Which of these 12 crystals that contain gallium has a band gap of 0.841 eV, to within 0.060 eV? We find out by calculating candidates one after another with PBE+D3(BJ) in CP2K 2026.2. Before these calculations, the structures were relaxed with a different method, PBEsol. We already have the mean atomic mass for all candidates, as shown in the table.

\begin{tabular}{lrr}
\hline
candidate & structure & mean atomic mass (u) \\
\hline
AlGa2SbAs2 & Pmn2\_1 & 73.01 \\
AlGa2As3 & Imm2 & 65.20 \\
GaIn3N4 & P3m1 & 58.78 \\
GaInP2 & Pmn2\_1 & 61.62 \\
Al2Ga3SbAs4 & R3m & 68.46 \\
Ga2InN3 & R3 & 49.38 \\
Mg2Al3GaO8 & Cm & 23.38 \\
Al2GaIn2P5 & Cm & 50.82 \\
GaSn11 & Cm & 114.63 \\
Ga2InN3 & Cmc2\_1 & 49.38 \\
Ga2InSb3 & R3 & 103.26 \\
GaAu6Sb & Pmm2 & 171.66 \\
\hline
\end{tabular}

The choice is guided by earlier results for crystals that contain gallium, where a higher mean atomic mass usually came with a smaller band gap.

We start with GaInP2. Its band gap is 1.022 eV. Since the value is too high, we try Al2Ga3SbAs4, which has a higher mean atomic mass of 68.46 u. Result: 0.000 eV. That is too low, so we move to a crystal with a lower mean atomic mass: AlGa2As3, at 65.20 u. It gives 0.841 eV. This crystal fits the requirement, which wraps up the search after three runs.